Among 14 crystals of space group Imm2, one with a Debye temperature of 423 K, within 20 K, is sought. Each candidate gets a separate PET-MAD-S 1.6 calculation in UPET.

Earlier calculations give the mean nearest-neighbour distance of each candidate:

| candidate | mean nearest-neighbour distance (Å) |
|---|---|
| Ge2SnC3 | 2.007 |
| In5SbAs2P2 | 2.626 |
| TaNbC2 | 2.274 |
| Zn2BeS3 | 2.185 |
| AlGaBP3 | 2.200 |
| Ge4Sn | 2.496 |
| Ga5SbAs2P2 | 2.438 |
| Si7GeSn2 | 2.428 |
| HfTi4CN4 | 2.132 |
| Ba4LiAuPt2As4 | 2.840 |
| VMoN2 | 2.116 |
| Al2GaSb2As | 2.539 |
| TaSi4C5 | 1.912 |
| Al5SbAs2P2 | 2.448 |

Among crystals of space group Imm2, earlier results link a larger mean nearest-neighbour distance to a lower Debye temperature in most cases. The search uses this.

1. For In5SbAs2P2, the first candidate, the Debye temperature comes out as 239 K.
2. Below the target. Next is Si7GeSn2, whose mean nearest-neighbour distance is smaller at 2.428 Å, giving 397 K.
3. Too low, so the search moves to a smaller mean nearest-neighbour distance and takes TaNbC2 (2.274 Å), which yields 428 K.

That matches the target of 423 K, so this is the crystal sought. The search ends after three runs.